## Finding the thickness of a film with (001) faces that gives Ti2N (rutile) a chosen mean nearest-neighbour distance

The aim is to find the thickness of a film with (001) faces giving Ti2N (rutile) a mean nearest-neighbour distance of 1.9736 Å, accurate to 0.0030 Å. Each run is a PET-MAD-S 1.6 calculation in UPET. Only the settings 4.6, 6.1, 7.6 and 9.1 Å are available for runs.

Starting at 4.6 Å, the result is 1.9516 Å. The first setting tried sits at the edge of the range, and the result was too low. Only settings on one side are left to try. 7.6 Å comes next and yields 1.9979 Å. With the target bracketed by the runs at 4.6 Å and 7.6 Å, a run at 6.1 Å in between follows. It gives 1.9750 Å. That is within the tolerance, and the search is complete.